Target: density of 5.681 g/cm³, tolerance 0.300 g/cm³. Candidates: 11 crystals that contain rhenium. Method: SevenNet-l3i5. Program: SevenNet. Calculations are made one candidate at a time. Candidates and their known mean atomic mass:

```
candidate,mean atomic mass (u)
ReMoO6 (P4/nmm),47
ReMoC2S2 (P2/m),62
Zr2VRe3 (P6_3/mmc),132
AlCoNiRe (P4mm),83
Co2ReGe (Heusler),94
ZnAlRe2 (P4/mmm),116
AgRe4 (I4/mmm),171
NbReB4 (P-6m2),54
LuRe2SiC (Cmcm),117
Sr2NiReO6 (Fm-3m),52
Sr2ZnReO6 (Fm-3m),52
```

Earlier results for crystals that contain rhenium show that those with a higher mean atomic mass mostly have a higher density. This guides the choice of candidates.

The search begins with LuRe2SiC, which gives 12.638 g/cm³.

Since the value exceeds the target, the search moves to a lower mean atomic mass. ReMoO6, at 47 u, gives 5.536 g/cm³.

This crystal is the one sought, and the search ends.